The task is to find the thickness of a hydrogen-capped film with (110) faces that brings the minimum direct gap of C (diamond) to 2.7 eV, within 0.1 eV. Each run uses PBE+D3(BJ) in VASP. Before these calculations, a relaxation with PBEsol fixed the crystal structures. Runs are possible at 3.8, 10.1, 16.4 and 22.7 Å only.

The search begins at 16.4 Å, which yields 2.0 eV.

That falls short of the target. To learn which way to go, a second run at 10.1 Å follows and returns 2.1 eV.

The value moved toward the target without reaching it. A run further on, at 3.8 Å, gives 2.7 eV.

With this result inside the tolerance, the search concludes after three runs.